# Searching among crystals of two elements for a chosen band gap

The aim is to find which of 10 crystals of two elements has a band gap of 9.4 eV, within 0.4 eV. The band gap is calculated with evGW0@PBEsol in VASP, one candidate at a time. The calculations start from structures that had previously been relaxed with r2SCAN+rVV10.

The following table lists the candidates together with their known mean atomic mass.

```
candidate   structure  mean atomic mass (u)
GeH4       P2_12_12_1                 15.33
MoTe2        P6_3/mmc                117.05
GeSe             Pnma                 75.80
CO2              Pbcn                 14.67
PbO              Pbcm                111.60
CO2              Pa-3                 14.67
MoS2         P6_3/mmc                 53.36
Se2C             Pa-3                 56.65
SnO              Pbcm                 67.35
MoSe2        P6_3/mmc                 84.63
```

In earlier results for crystals of two elements, candidates with a higher mean atomic mass have mostly had a smaller band gap. This is used here to narrow the choice.

The first calculation, for Se2C, yields a band gap of 4.5 eV. The result lies below the target, so the next choice is CO2 (Pbcn), with a lower mean atomic mass of 14.67 u. This gives 10.9 eV. A straight line through the last two results puts the target at a mean atomic mass of about 24.51 u. Of the crystals left, GeH4 comes nearest (15.33 u), and it gives 9.2 eV. This is the crystal the search was looking for, so no further candidates need to be checked.